Among 12 crystals of four elements, a crystal is sought whose minimum direct gap is 4.034 eV, within 0.100 eV. Each candidate is calculated in turn with rev-vdW-DF2, using CP2K. Before these calculations, the structures were relaxed with r2SCAN, which is not the method used here.

Known values of the mean atomic mass for the candidates are as follows.

| candidate | structure | mean atomic mass (u) |
|---|---|---|
| YAlIn2N4 | C2/m | 50.19 |
| LaYAl2O6 | Imm2 | 37.78 |
| Zr2HfTiO8 | I-42m | 44.73 |
| GaIn2AsP2 | Imm2 | 72.71 |
| Sr2TaAlO6 | P4/mmm | 47.92 |
| Y4Ti3SnO14 | R-3m | 38.27 |
| Ba2ZrTiO6 | Fm-3m | 50.97 |
| BaTiAg2S4 | I222 | 66.15 |
| Mg4TiSiO8 | P3m1 | 21.51 |
| Ba2ZrTiO6 | P4/mmm | 50.97 |
| LaHfNO2 | Pmma | 72.68 |
| Sr3Zr2HfO9 | P4/mmm | 51.19 |

The choice is guided by earlier results for crystals of four elements: in these, a higher mean atomic mass mostly accompanies a smaller minimum direct gap.

1. The first candidate is Ba2ZrTiO6 (Fm-3m), whose minimum direct gap comes out as 2.285 eV.
2. The value lies below the target. The next candidate has a lower mean atomic mass: LaYAl2O6, at 37.78 u, which gives 4.092 eV.

This crystal is the one sought, and the search ends here.